Which of 12 crystals that contain indium has a bulk modulus of 140.93 GPa, within 6.00 GPa? To find out, we run PET-MAD-S 1.6 calculations in UPET, one candidate per run. Earlier calculations have the mean nearest-neighbour distance for all the candidates, listed below.

```
candidate	structure	mean nearest-neighbour distance (Å)
Al5Ga2InSb2As6	Pm	2.493
InB2Sb2As	I-4m2	2.353
YSc2InN4	P2/m	2.289
Ca2InAg	Amm2	3.083
In4SbAsP2	Pmm2	2.616
In4As3P	Pmm2	2.601
InBi3N4	Pm-3m	2.502
InAu2Pd	P4/mmm	2.848
Al4GaInN6	Cm	1.909
V2GaInO8	P-1	1.806
AlInBSb3	Cm	2.449
LiY6In	P-6m2	3.387
```

We can lean on earlier results here. For crystals that contain indium, a larger mean nearest-neighbour distance mostly comes with a lower bulk modulus.

The first candidate is AlInBSb3, and it gives 58.49 GPa.

This undershoots. The search turns to V2GaInO8, whose mean nearest-neighbour distance is smaller at 1.806 Å. The result is 139.55 GPa.

This is the crystal that meets 140.93 GPa, and we stop.